This search seeks the strain along [111] under uniaxial stress at which the maximum zone-centre phonon frequency without LO shift of InP (zinc blende) equals 292.71 cm⁻¹ within 0.40 cm⁻¹, computed with PBEsol in VASP. The accessible settings are restricted to -2, -1, 0, +1 and +2 %.

Starting at -2 % gives 301.60 cm⁻¹. The opening run at an extreme setting came out too high, which leaves settings on one side only. At 0 %, the value is 295.46 cm⁻¹. A linear estimate from the last two runs points to about +0.9 %. We run the nearest setting, +1 %, and obtain 294.12 cm⁻¹. The linear estimate is about +2.1 %. Its nearest available setting, +2 %, returns 292.75 cm⁻¹. This is within tolerance of the target, and no further runs are needed.